Task: find the biaxial strain in its plane at which the band gap of Ge2SeS (single layer) reaches 1.79 eV, within 0.02 eV. Each trial is an HSE06@PBE calculation in GPAW 26.7.0. Before these calculations, the structures had been relaxed with another method, PBE. Runs can only be set up at the following settings: -1, 0, +1 and +2 %.

The first run, at 0 %, gives 2.01 eV.

Next, to find out which way to move from a value that is too high, we run at +2 %: 2.24 eV.

Since the last step went the wrong way, we go to -1 % instead and obtain 1.79 eV.

The target of 1.79 eV is now met within the tolerance, and the search is complete.